At which biaxial strain in the (001) plane does the band gap of AlGaN2O8 (C2) reach 4.29 eV, within 0.01 eV? This was determined by PBE+D3(BJ) calculations in GPAW 26.7.0. All calculations start from structures relaxed with PBE. Results can be obtained at -1.6, -0.8, 0, +0.8 and +1.6 %, but not at intermediate or further settings.

At 0 %, the initial calculation yields 4.25 eV. As the value falls short of the target and the direction is not yet known, the next run is placed at -1.6 %. It gives 4.29 eV. This result is close enough to the target, within the stated tolerance, and the search ends at this point.